## Dependence of the mean nearest-neighbour distance of Mg2Zn3O5 (Imm2) on biaxial strain in the (010) plane

Calculations with SevenNet-0 in SevenNet are used to find the biaxial strain in the (010) plane that gives Mg2Zn3O5 (Imm2) a mean nearest-neighbour distance of 2.0099 Å, with a tolerance of 0.0020 Å. Runs are available at -3, -1.5, 0, +1.5 and +3 % and at no intermediate or further settings.

The first calculation is done at −3 % and gives 1.9751 Å.

Because stretching a crystal usually moves its atoms apart, a value that is too low indicates which side to search. The next setting was 0 %, and the result was 1.9968 Å.

From the last two runs, a linear estimate gives roughly +1.8 %. The next run is therefore at +1.5 %, the nearest possible setting, and gives 2.0091 Å.

This is sufficiently close to the target of 2.0099 Å, so the search ends after three runs.